## Tuning the density of TiWGe2 (Pmm2) by strain along [001] under uniaxial stress

Question: at which strain along [001] under uniaxial stress does the density of TiWGe2 (Pmm2) reach 10.20 g/cm³, within 0.01 g/cm³? Calculations with PBEsol in VASP answer it. The calculations can be done at -2.25, -1.5, -0.75 and 0 % and at no other setting.

A first calculation at -1.5 % yields 10.23 g/cm³. Because stretching a crystal usually lowers its density and the current value is too high, the next setting to try is 0 %. This yields 10.17 g/cm³. A straight line through the last two runs reaches the target at about -0.75 %. The nearest available setting is -0.75 %. It gives 10.20 g/cm³. The result is close enough to the target 10.20 g/cm³. No further run is needed.

For reference, all runs are shown below in order of execution.

| strain (%) | density (g/cm³) |
|---|---|
| -1.5 | 10.23 |
| 0 | 10.17 |
| -0.75 | 10.20 |